Finding the strain along [001] under uniaxial stress that gives ZnSe (zinc blende) a target transverse strain

This workflow looks for the strain along [001] under uniaxial stress that brings the transverse strain of ZnSe (zinc blende) to -1.1 %, with a tolerance of 0.1 %. The calculations use PBEsol in the unnamed plane-wave code. Calculations are possible at -3, -1.5, +1.5 and +3 %. Settings in between these values are not covered.

The first run, at +1.5 %, gives -0.6 %.

Because a crystal that is stretched in one direction usually shrinks across it, and the value so far is too high, the workflow moves to +3 %. This run gives -1.1 %. This value matches -1.1 % within the tolerance, which ends the search.